# A screen of crystals with the zinc-blende structure by band gap

Out of 11 crystals with the zinc-blende structure, which one has a band gap of 1.77 eV (within 0.10 eV)? To find out, we calculated the band gap for the candidates one after the other, using RPBE in Elk 10.4.9. We did not relax the structures in this step. They had already been relaxed with PBEsol.

To guide the search, the table shows the known mean atomic mass of each candidate.

```
candidate  mean atomic mass (u)
WN                         98.9
GaN                        41.9
MnSe                       67.0
InN                        64.4
BN                         12.4
NiSe                       68.8
MgSe                       51.6
SiC                        20.0
SiSn                       73.4
CdTe                      120.0
AlN                        20.5
```

For crystals with the zinc-blende structure, a higher mean atomic mass usually goes along with a smaller band gap, based on earlier results. This helped us choose the next candidate.

First we calculated InN: 0.00 eV. Since this is too low, the next candidate should have a lower mean atomic mass. We chose AlN (20.5 u) and got 3.36 eV. A linear estimate based on the last two results gives a mean atomic mass of about 41.3 u. Of the remaining crystals, GaN is closest at 41.9 u, and its result is 1.82 eV. So this is the crystal we were looking for.